The search covers 9 crystals that contain nitrogen for a minimum direct gap of 5.045 eV, within 0.080 eV. Each candidate is run separately with HSE06 in VASP 6.6.1. All crystal structures had been relaxed with another method, r2SCAN, before these runs.

Known mean atomic mass of the candidates:

```
candidate	structure	mean atomic mass (u)
ScGaN2	P3m1	36
GaInN2	I-42d	53
AlGaB2N4	R3m	22
BaMg2N2	P-3m1	43
TaNO	P2_1/c	70
Mg2ZnN2	P-3m1	28
ZnAlNO	Pmc2_1	31
Y6ScGaN8	R-3m	48
Sc2AlInN4	Cm	36
```

Among crystals that contain nitrogen, those whose mean atomic mass is higher have mostly shown a smaller minimum direct gap in earlier results. The search uses this as a guide. Starting with ZnAlNO, the calculated minimum direct gap is 3.874 eV. The result is too low. Next comes AlGaB2N4, whose mean atomic mass is lower (22 u). It gives 5.037 eV. That matches the target of 5.045 eV, so this is the crystal sought, found after two runs.